We search 12 crystals of space group Fm-3m for a density of 8.071 g/cm³, with a tolerance of 0.200 g/cm³. Candidates are calculated one by one using PBE in VASP. The mean atomic mass needs no new calculation. Its values for all candidates are:

| candidate | mean atomic mass (u) |
|---|---|
| RuAs3 | 81.46 |
| SiAs3 | 63.21 |
| PtRu3 | 124.57 |
| Al3W | 66.20 |
| SnS3 | 53.72 |
| PtS3 | 72.81 |
| Y3N | 70.18 |
| VBe3 | 19.49 |
| WHCl6 | 49.69 |
| MnAl3 | 33.97 |
| Mo3Si | 78.98 |
| As7O | 67.56 |

Earlier results for crystals of space group Fm-3m suggest a rule. Those with a higher mean atomic mass mostly show a higher density, and this steers the choice.

1. First we calculate WHCl6: the density is 2.828 g/cm³.
2. We need a higher value and therefore a higher mean atomic mass. The next candidate, RuAs3 (81.46 u), yields 8.183 g/cm³.

This is the crystal the search was looking for.